The target is a minimum direct gap of 2.53 eV, within 0.08 eV. The candidates are 13 crystals that contain selenium. Each run uses GLLB-SC in GPAW on one candidate. Atomic positions and cells were relaxed beforehand with PBE. The mean atomic mass is known for all candidates. The table lists it.

| candidate | structure | mean atomic mass (u) |
|---|---|---|
| MgHg2SeS2 | P3m1 | 95 |
| Zn2SeS | P-4m2 | 60 |
| GaInSe2 | I222 | 86 |
| MgSn4Se2S3 | Cm | 75 |
| ZnCd3Se3S | Pm | 84 |
| Hf2H4SeS | P4/mmm | 59 |
| Be4Se3S | P-43m | 38 |
| Cd3TeSeS | Imm2 | 96 |
| Cd3HgSe2S2 | Pm | 95 |
| ZnPb2Se2S | Cm | 112 |
| CdSe | wurtzite | 96 |
| MgZn2CdSe4 | Pm | 73 |
| GeSn2Te2Se | P2_1/m | 107 |

The choice of candidates is guided by earlier results. For crystals that contain selenium, those with a higher mean atomic mass mostly have a smaller minimum direct gap.

Candidate 1 is ZnCd3Se3S, with a minimum direct gap of 1.53 eV.

This result is too low. A crystal with a lower mean atomic mass is therefore next. This is Zn2SeS, with a mean atomic mass of 60 u. It gives 2.63 eV.

The result is too high. So the search turns to a higher mean atomic mass. The choice is MgZn2CdSe4, at 73 u. Its result is 2.15 eV.

The search ends without a match. The results so far place the wanted mean atomic mass between 60 u and 73 u. None of the untried candidates has a mean atomic mass in that range. The closest result is that of Zn2SeS, at 2.63 eV. The search used three runs in total.